**Finding the biaxial strain in the (001) plane that gives Cd2SeS (P-4m2) its target mean nearest-neighbour distance**

The question for Cd2SeS (P-4m2) is at which biaxial strain in the (001) plane its mean nearest-neighbour distance reaches 2.6265 Å, within 0.0010 Å. We answer it with PET-OMat-S calculations in UPET. For this study, runs are limited to 0, +1.5, +3 and +4.5 %, with nothing in between.

At 0 %, the first result is 2.6088 Å. So far the result is too low. We know that stretching a crystal usually moves its atoms apart, so that points to +3 % as the next setting. It gives 2.6269 Å. That result is within the tolerance, which wraps up the search after two runs. An interpolation between the runs gives about +2.93 % as the setting for exactly 2.6265 Å.